# The biaxial strain in the (10-10) plane at which Ti3Nb2N5 (R-3m) reaches a given strain normal to the plane

At which biaxial strain in the (10-10) plane does the strain normal to the plane of Ti3Nb2N5 (R-3m) reach -0.92 %, within 0.10 %? Calculations with PBEsol in the unnamed code answer this. We can run the calculation at -1.6, -0.8, +0.8 and +1.6 % only.

First run: -1.6 %. Result: 1.43 %. At this point the value is too high. The next setting follows from a known fact: a crystal that is stretched in a plane usually gets thinner across it. So we take -0.8 %. This gives 0.68 %. From the last two runs, a straight line puts the target at about +0.91 %. The nearest setting is +0.8 %. There we get -0.61 %. Right direction, not far enough. We continue to +1.6 % and get -1.20 %. The search ends without a match. -0.92 % falls between the results of the neighbouring settings +0.8 % and +1.6 %, but neither is within the tolerance. The closest is +1.6 %, at -1.20 %. Interpolating in a straight line gives about +1.22 %.

The runs are collected in the following table, in the order they were made.

```
strain (%)  normal strain (%)
-1.6                     1.43
-0.8                     0.68
0.8                     -0.61
1.6                     -1.20
```